Calculations with the unnamed plane-wave code at the PBE level are used to find the pressure at which Al2O3 (corundum) has a band gap of 5.80 eV ± 0.02 eV. Calculations are available only at -2, -1, 0, 0.9, 2.1, 4.5, 9, 15, 22.5 and 30 GPa.

The first run, at 0 GPa, gives 5.85 eV.

Above target, direction unknown. Next run at 4.5 GPa: 6.08 eV.

The last two runs, joined by a straight line, give an estimate of -0.98 GPa. At -1 GPa, the nearest setting available, the result is 5.80 eV.

This is within the tolerance, and the search ends.